Among 10 crystals of space group P2, one with a formation energy within 0.090 eV/atom of −0.547 eV/atom is sought. Calculations with PBE in GPAW 26.7.0 are run for one candidate at a time. Earlier calculations give the volume per atom for every candidate, as listed here.

```
candidate	volume per atom (Å³)
CaHfTa2O8	12.739
TaVTe4Se4	25.973
ZrTaSi2Ge2	16.434
InGeBiTe4	35.213
HfSiSnO6	20.549
SiSnS4	25.838
MgZnW2O8	11.319
ZrWGe4	16.736
MgCdWMoO8	12.088
HfSiGeS6	32.854
```

The choice of candidates follows a pattern seen in earlier results for crystals of space group P2: a larger volume per atom mostly comes with a higher formation energy. The first candidate is HfSiSnO6, and its formation energy comes out as −2.385 eV/atom. The result falls short of the target. Moving to a larger volume per atom, the next candidate is InGeBiTe4 (35.213 Å³), which gives −0.124 eV/atom. The last two results, joined by a straight line, point to a volume per atom near 32.470 Å³. Next is HfSiGeS6, whose volume per atom of 32.854 Å³ is the closest remaining. The result is −0.541 eV/atom. That makes it the crystal sought, and the search stops after three runs.